The task is to find, among 8 films with (11-20) faces that contain oxygen, one whose ionisation energy equals 7.6 eV to within 0.1 eV. Candidates are calculated one after another with LDA, using the unnamed code. The table below lists the candidates together with their band gap, as obtained in earlier calculations.

\begin{tabular}{lrrr}
\hline
candidate & crystal structure & film & band gap (eV) \\
\hline
Mg2ZnCdO4(11-20) & P3m1 & 8.2 Å & 1.62 \\
LaYO3(11-20) & P-3m1 & 5.6 Å & 2.38 \\
MgSiO3(11-20) & R-3 & 9.4 Å & 3.74 \\
ScInCdO4(11-20) & R3m & 5.1 Å & 1.43 \\
InGaZnO4(11-20) & R3m & 4.9 Å & 1.12 \\
ScInO3(11-20) & R-3 & 10.7 Å & 2.37 \\
NaNbO3(11-20) & R3c & 8.1 Å & 2.87 \\
LiNbO2(11-20) & P6\_3/mmc & 7.2 Å & 0.30 \\
\hline
\end{tabular}

For films with (11-20) faces that contain oxygen, earlier work suggests a general tendency: where the band gap is larger, the ionisation energy is mostly higher as well. The search makes use of this. For Mg2ZnCdO4(11-20), the first crystal examined, the result is 5.9 eV. Too low, then. Moving to a larger band gap leads to NaNbO3(11-20) (2.87 eV), for which the calculation returns 7.5 eV. This is the crystal the search was meant to find, and it took two runs to reach it.